Which of 15 crystals of space group Pmmm has a longitudinal speed of sound of 4.72 km/s, within 0.10 km/s? This was determined by calculating the longitudinal speed of sound of one candidate at a time in VASP 6.6.1 with PBE. The following table lists the mean atomic mass of the candidates, which is known beforehand.

```
candidate      mean atomic mass (u)
ZrVSi2                        49.58
HfSiGeSnO8                    43.83
Hf2TiRuN4                     70.24
TiZnNi2                       57.66
Ti2AlCu                       46.57
BaSrZrTiO6                    46.00
HfVSi2                        71.40
HfWSiGe                      115.76
CsCdI2Cl                     106.91
Hf4SiGeSn2O16                 54.50
ZrGeO4                        37.98
MnCo3                         57.93
NiIrW2                       154.65
ZrTaGe2                      104.36
BaSrTiSnO6                    48.75
```

Earlier results for crystals of space group Pmmm indicate that those with a higher mean atomic mass mostly have a lower longitudinal speed of sound, and the choice was guided by this.

The first candidate is ZrVSi2, for which a longitudinal speed of sound of 6.17 km/s is obtained.

As the result is above the target, ZrTaGe2 was chosen next for its higher mean atomic mass (104.36 u). This gives 4.71 km/s.

The search therefore stops here, since this is the crystal that was sought.